The question addressed is at which strain along [001] under uniaxial stress the volume per atom of In (I4/mmm) reaches 25.54 Å³, within 0.02 Å³. This is answered by PBEsol calculations in VASP. Only the settings 0, +1, +2 and +3 % are available for the runs.

A first run was made at +2 %, giving 25.75 Å³. Because stretching a crystal usually gives it more volume, a value that is too high indicates on which side the next setting should lie. The run is therefore made with +1 %. It gives 25.66 Å³. According to a straight line through the last two points, the target lies at about −0.3 %. A run at the nearest setting, 0 %, yielded 25.55 Å³. The tolerance is met, so the search is ended here.

For reference, the runs are tabulated below in the sequence in which they were performed.

| strain (%) | volume per atom (Å³) |
|---|---|
| 2 | 25.75 |
| 1 | 25.66 |
| 0 | 25.55 |